Among 9 crystals that contain tin, I looked for one with a density of 4.593 g/cm³ within 0.200 g/cm³, calculating the density with PBE in GPAW 26.7.0 for one candidate at a time.

The following table lists the mean atomic mass, already known for every candidate.

```
candidate   structure  mean atomic mass (u)
Ca3SnO          Pm-3m                  51.0
BaSrTiSnO6        I-4                  48.8
AuPt2Sn       Heusler                 176.5
Ge3Sn2S5         C2/m                  61.6
TiZnSn       P6_3/mmc                  77.3
Ge3Sn4           C2/m                  99.0
Sn2SeS3          Ima2                  68.8
Mg2Cu4SiSn      P-6m2                  56.2
TaGeSnC          P3m1                  96.1
```

Among crystals that contain tin, a higher mean atomic mass has in earlier calculations mostly gone together with a higher density, and I relied on this to choose the next candidate.

My first calculation was for Ca3SnO, giving 3.711 g/cm³.

That is too low. Moving to a higher mean atomic mass, I calculated Ge3Sn2S5, whose mean atomic mass is 61.6 u, and found 4.629 g/cm³.

With 4.629 g/cm³, Ge3Sn2S5 lies within the tolerance of the target. The search took two runs.